The question was which of 10 films with (311) faces had a density of states near the Fermi level of 0.828 states/eV per atom, within 0.020 states/eV per atom. The density of states near the Fermi level was calculated with r2SCAN in the unnamed plane-wave code, one candidate at a time.

The table below lists the mean nearest-neighbour distance of the candidates, taken from earlier calculations.

| candidate | crystal structure | film | mean nearest-neighbour distance (Å) |
|---|---|---|---|
| FeNi3(311) | Cu3Au type | 5.3 Å | 2.39 |
| Al2Pt(311) | antifluorite | 14.2 Å | 2.51 |
| CuAu3(311) | Cu3Au type | 4.8 Å | 2.59 |
| Ni3Si(311) | Cu3Au type | 5.2 Å | 2.31 |
| MnNi3(311) | Cu3Au type | 4.2 Å | 2.34 |
| Cu(311) | fcc | 10.7 Å | 2.48 |
| Al3NiPt2(311) | – | 7 Å, Ni at the surface | 2.46 |
| Co3Rh(311) | Cu3Au type | 5.4 Å | 2.43 |
| GaFe3(311) | Cu3Au type | 6.5 Å | 2.48 |
| LiAl3(311) | Cu3Au type | 12.1 Å | 2.75 |

In choosing among the candidates, use was made of earlier results for films with (311) faces: those with a larger mean nearest-neighbour distance had mostly shown a lower density of states near the Fermi level.

A first calculation, for CuAu3(311), gave a density of states near the Fermi level of 0.277 states/eV per atom. Since the result was too low, the search moved to Ni3Si(311), a crystal with a smaller mean nearest-neighbour distance of 2.31 Å. Its value was 0.833 states/eV per atom. It was thus the crystal that had been looked for, with a result matching the target of 0.828 states/eV per atom.